One of 14 crystals of space group P6/mmm that contain fluorine with a density of 3.48 g/cm³, within a tolerance of 0.20 g/cm³, is sought. The candidates are calculated in turn with PBE, using the unnamed plane-wave code. Values of the mean atomic mass, known beforehand for every candidate, are collected in the following table.

| candidate | mean atomic mass (u) |
|---|---|
| TiBr2F | 56.67 |
| MgTlF4 | 50.78 |
| W2Br2F | 109.30 |
| Sc4PbF2 | 60.72 |
| SiC2F | 17.78 |
| LaSc2F | 61.95 |
| TaF | 99.97 |
| Sn2F | 85.47 |
| Ge5F | 63.69 |
| Ge2F | 54.75 |
| Lu3F2 | 112.58 |
| TeS2F2 | 45.94 |
| Si2F | 25.06 |
| K2F | 32.40 |

The selection makes use of the observation, from earlier results for crystals of space group P6/mmm that contain fluorine, that a higher mean atomic mass is mostly accompanied by a higher density. The search begins with Si2F, and its density is found to be 2.99 g/cm³. A crystal with a higher mean atomic mass is needed because the last value is too low. The choice falls on K2F (mean atomic mass 32.40 u), which gives 1.48 g/cm³. Against the expectation from the rule of thumb, the value for K2F lies further from the target. It follows that the mean atomic mass is not all that matters, and further candidates are examined. Since the value falls short of the target, a candidate with a higher mean atomic mass is chosen, namely TiBr2F (56.67 u). The calculation yields 3.45 g/cm³. The target of 3.48 g/cm³ is met within the tolerance, and the search among the crystals ends here.